Here the question is which of 13 films that contain zirconium has a density of states near the Fermi level of 1.96 states/eV per atom, within 0.03 states/eV per atom. To answer it, I calculate the density of states near the Fermi level with r2SCAN in the unnamed plane-wave code, one crystal at a time. The following table lists the mean nearest-neighbour distance for every candidate, as known from earlier calculations.

```
candidate	crystal structure	film	mean nearest-neighbour distance (Å)
ZrAg(001)	P4/nmm	6.5 Å	2.882
ZrTa2N3(10-10)	P-62m	13.7 Å	2.092
Zr6ZnSb2(10-10)	P-62m	19.8 Å	2.852
Zr13Sn2O10(10-11)	–	12 Å, Sn at the surface	2.179
ZrHfTiN3(010)	Imm2	4.4 Å	2.159
ZrO(10-11)	P-62m	10.4 Å	2.134
Zr3VW2C6(11-20)	–	9 Å, V at the surface	2.116
ZrHfN(100)	Cmmm	3.7 Å	2.193
Zr2AlC(10-10)	P6_3/mmc	14.2 Å	2.421
Zr3TiN2(010)	Amm2	15.4 Å	2.177
Zr2Ni(101)	I4/mcm	10.0 Å	2.623
ZrHf2NbSi4(100)	–	11 Å, Nb at the surface	2.606
Zr2Ni5Pd5Si5Ge3(100)	–	8 Å, Zr at the surface	2.375
```

For films that contain zirconium, earlier results suggest that the density of states near the Fermi level is mostly higher where the mean nearest-neighbour distance is larger. I let this guide the search.

1. For Zr2Ni5Pd5Si5Ge3(100), the first crystal I calculate, the result is 0.27 states/eV per atom.
2. The result lies below the target. Next I take ZrAg(001), with a larger mean nearest-neighbour distance of 2.882 Å, and obtain 1.98 states/eV per atom.

This is the crystal I was looking for, so the search ends here.